Which of the crystals that contain boron has the wanted formation energy

A formation energy of −1.01 eV/atom, to within 0.05 eV/atom, is wanted from among 10 crystals that contain boron. The formation energy is worked out in VASP with PBEsol, one crystal at a time.

Earlier calculations give the volume per atom of each candidate, as listed below.

| candidate | volume per atom (Å³) |
|---|---|
| BaAlBO3F2 (P-62c) | 11.923 |
| B3SbP2 (Imm2) | 13.382 |
| Hf3TaB8 (P6/mmm) | 9.533 |
| ScTi2B6 (R-3m) | 8.832 |
| Mn2GaB2 (Cmmm) | 8.943 |
| BSbN2 (R3m) | 10.531 |
| InBSb2 (C222) | 21.817 |
| ScGa2BN4 (Pm) | 10.601 |
| AlB4Sb2N3 (Cm) | 13.336 |
| Al2B2SbAs3 (Cm) | 19.077 |

Earlier results suggest a rule for crystals that contain boron. Those with a larger volume per atom mostly show a higher formation energy, and the next candidate is picked accordingly.

The first candidate is AlB4Sb2N3, with a formation energy of −0.31 eV/atom. That is too high, so next comes a crystal with a smaller volume per atom: BSbN2, at 10.531 Å³. It gives 0.22 eV/atom. The result for BSbN2 moved away from the target, against the rule of thumb. So volume per atom is not all that counts. The search continues. Since the value is too high, ScTi2B6 is chosen for its smaller volume per atom of 8.832 Å³. Its result is −1.04 eV/atom. This is the crystal in question, and the search ends.